Task: find the pressure at which AlAgTe2 (Amm2) has a Fermi velocity of 8.98 ×10⁵ m/s (tolerance 0.01 ×10⁵ m/s). Method: rev-vdW-DF2, in VASP. Before these calculations, the structures had been relaxed with PBE+D3(BJ). Only the settings 0, 0.5, 1 and 2 GPa are available for calculation.

First run, at 0 GPa: 9.09 ×10⁵ m/s.

Since the first run already sat at an end of the range and came out too high, every remaining candidate lies on one side of it. Next: 1 GPa. Result: 8.98 ×10⁵ m/s.

This is close enough to the target, and the search ends here after two runs.